Searching crystals that contain tellurium for a target band gap

The question is which of 8 crystals that contain tellurium has a band gap of 3.28 eV, within 0.10 eV. We calculate the band gap for one candidate at a time, with HSE06 in VASP 6.6.1. All structures come from a preceding relaxation carried out with r2SCAN.

Each candidate is listed below with its mean atomic mass, which is known in advance.

```
candidate           mean atomic mass (u)
LaYCu2Te2O2 (P4mm)                    80
Li3SbTe4 (Cmmm)                       82
AlAgSiTe4 (I-4)                       96
Cd3Te2Se (P-6m2)                     112
MgTe (R3m)                            76
Ca2AlAgTe4 (I-42m)                    91
Cu2Ag2TeSe (P4mm)                     92
ZnPb3Te4 (Cmmm)                      150
```

Previous results for crystals that contain tellurium suggest a rule we can use here: a higher mean atomic mass mostly comes with a smaller band gap. We pick candidates accordingly.

For Li3SbTe4, the first candidate, the band gap is 0.00 eV.

Too low. The next candidate should have a lower mean atomic mass, so we take MgTe, whose mean atomic mass is 76 u. Result: 3.28 eV.

This crystal is therefore the one we were looking for, and the search ends after two runs.